### Tuning the volume per atom of YScAl2O6 (P-3m1) by biaxial strain in the (10-10) plane

The task is to find the biaxial strain in the (10-10) plane for which the volume per atom of YScAl2O6 (P-3m1) equals 10.7 Å³, allowing 0.1 Å³. Runs are done with PBEsol in GPAW 26.7.0. Only -2.4, -1.2, 0, +1.2 and +2.4 % can be run, and nothing else is available.

At 0 % the result is 11.0 Å³.
As the value is too high and stretching a crystal usually gives it more volume, the search moves to -1.2 %. This gives 10.9 Å³.
Drawing a straight line through the last two points puts the target near -3.6 %. The closest setting on offer is -2.4 %. Result: 10.7 Å³.
That meets the target of 10.7 Å³ within tolerance. No further runs needed.

The table below gives every run, in the order carried out.

\begin{tabular}{lr}
\hline
strain (\%) & volume per atom (Å³) \\
\hline
0 & 11.0 \\
-1.2 & 10.9 \\
-2.4 & 10.7 \\
\hline
\end{tabular}